We search 11 crystals of space group P-6m2 for one with a maximum zone-centre phonon frequency without LO shift of 377 cm⁻¹. A deviation of up to 20 cm⁻¹ is accepted. Each candidate is calculated in turn with r2SCAN in the unnamed code. The table below gives the bulk modulus for each candidate. These values come from earlier calculations.

| candidate | bulk modulus (GPa) |
|---|---|
| Ta2AsP | 197 |
| Ni3Cu3Sn2 | 156 |
| NbW2CN2 | 380 |
| Zr3MoN4 | 273 |
| ZrTaN2 | 304 |
| Cr3Ge2 | 192 |
| CaZnO2 | 115 |
| HfNb2WN4 | 326 |
| TaW2C3 | 366 |
| Zr2TaNbN4 | 297 |
| TiCo6Mo | 266 |

We use a rule from earlier results for crystals of space group P-6m2. In these crystals, the maximum zone-centre phonon frequency without LO shift mostly rises with the bulk modulus. So a higher bulk modulus points to a higher maximum zone-centre phonon frequency without LO shift.

The first candidate is ZrTaN2. Its maximum zone-centre phonon frequency without LO shift comes out at 658 cm⁻¹. This is above the target. A lower bulk modulus should help. Ni3Cu3Sn2 has a bulk modulus of 156 GPa, and its result is 246 cm⁻¹. By a straight line through the last two results, the target lies near a bulk modulus of 203 GPa. We take Ta2AsP, whose bulk modulus of 197 GPa is closest among those left. It gives 370 cm⁻¹. The value meets the target of 377 cm⁻¹. The search ends with this crystal.